Using revPBE in Quantum ESPRESSO 7.5, the minimum direct gap of 10 crystals that contain tellurium is calculated one at a time until one comes to 0.571 eV, within 0.070 eV. Before these calculations, the structures had been relaxed with PBE.

Here are the candidates with their mean atomic masses, which are known in advance:

```
candidate	mean atomic mass (u)
SnPbTeS (R3m)	121
CdHg2Te3 (C2)	149
CdTe (zinc blende)	120
Cd2Pb8Te5S5 (Cm)	134
Ga2TeS2 (I4_1md)	66
MgZn2Te3 (P3m1)	90
Mg4Te3Se (P3m1)	70
Y2TeS2 (I4_1md)	74
Cd4TeSe3 (P3m1)	102
Ca4TeCI2 (C2/m)	69
```

For crystals that contain tellurium, earlier results suggest that the mean atomic mass and the minimum direct gap mostly move in opposite directions: a higher mean atomic mass tends to mean a smaller minimum direct gap. I chose the candidates with this in mind. Starting with MgZn2Te3, the result was 1.300 eV. The result lies above the target. The next candidate was CdTe, with a higher mean atomic mass of 120 u, and it gave 0.678 eV. A linear estimate from the last two results points to a mean atomic mass of about 125 u. I took SnPbTeS, the nearest of those left with 121 u, and got 0.304 eV. To answer your question: we did not find a match. The rule guiding the search, together with what we have computed, puts the mean atomic mass of the wanted crystal somewhere from 120 u to 121 u. None of the candidates we have not yet tried lies in that window. The nearest result was that of CdTe, with 0.678 eV.